Here is how I searched the 10 crystals that contain cadmium for one with an effective hole mass of 0.282 mₑ, to within 0.007 mₑ. Each effective hole mass was calculated separately with PBE in Quantum ESPRESSO. The crystal structures themselves had been relaxed beforehand with PBEsol.

The following table gives the minimum direct gap of all the candidates, as found in earlier calculations.

```json
[
  {"candidate": "CdTe (P6_3mc)", "minimum direct gap (eV)": 0.75},
  {"candidate": "Cd2SeS (P3m1)", "minimum direct gap (eV)": 0.75},
  {"candidate": "CdPb3Se4 (R-3m)", "minimum direct gap (eV)": 0.42},
  {"candidate": "CdS (P6_3mc)", "minimum direct gap (eV)": 1.16},
  {"candidate": "CaCd2As2 (P-3m1)", "minimum direct gap (eV)": 0.36},
  {"candidate": "Zn2CdHgS4 (Cm)", "minimum direct gap (eV)": 0.89},
  {"candidate": "CdS (wurtzite)", "minimum direct gap (eV)": 1.19},
  {"candidate": "Zn3CdO4 (P-43m)", "minimum direct gap (eV)": 0.40},
  {"candidate": "MgZnCd2S4 (P3m1)", "minimum direct gap (eV)": 1.58},
  {"candidate": "ZnCdHgS3 (P3m1)", "minimum direct gap (eV)": 0.55}
]
```

For crystals that contain cadmium, earlier results show the minimum direct gap and effective hole mass mostly rise together: where the minimum direct gap is larger, the effective hole mass is mostly larger as well. That guided the choice.

To begin with I took CdTe, which gave 0.163 mₑ. Since the result was below the target, I moved to CdS (wurtzite), with a larger minimum direct gap of 1.19 eV, and got 0.341 mₑ. A straight line through the last two results puts the target at a minimum direct gap of about 1.04 eV. Of the crystals left, CdS (P6_3mc) comes nearest, at 1.16 eV, and it gave 0.318 mₑ. To bring the value down, the next candidate needed a smaller minimum direct gap, so I took Zn2CdHgS4 (0.89 eV), which gave 0.287 mₑ. That matches 0.282 mₑ, so this crystal is the one the search was after.